A target formation energy among crystals of space group P3m1 that contain carbon

This search covers 8 crystals of space group P3m1 that contain carbon. The goal is a formation energy of 0.148 eV/atom, within 0.030 eV/atom. Each candidate is calculated in turn with PBE in VASP 6.6.1. Earlier calculations give the volume per atom for every candidate. They are listed here.

| candidate | volume per atom (Å³) |
|---|---|
| SiGe4C3 | 14.834 |
| ZrNb3Mo2C3 | 13.987 |
| NbV5C3N3 | 9.294 |
| Ta2NbVC2 | 13.319 |
| ZrSi7C8 | 11.172 |
| HfTa3P2C2 | 14.206 |
| Ta4VWC6 | 10.764 |
| W4MoAs4C | 15.030 |

Candidates are chosen with one trend in mind. In earlier results for crystals of space group P3m1 that contain carbon, those with a larger volume per atom mostly show a higher formation energy. The first crystal tried is NbV5C3N3, with a formation energy of -0.755 eV/atom. The value is too low. The next crystal, ZrNb3Mo2C3, has a larger volume per atom of 13.987 Å³. The result is -0.434 eV/atom. The result is below the target. The next candidate should have a larger volume per atom. That is W4MoAs4C, at 15.030 Å³, which gives 0.146 eV/atom. The result is within the tolerance of the target. This crystal is the answer, found after three runs.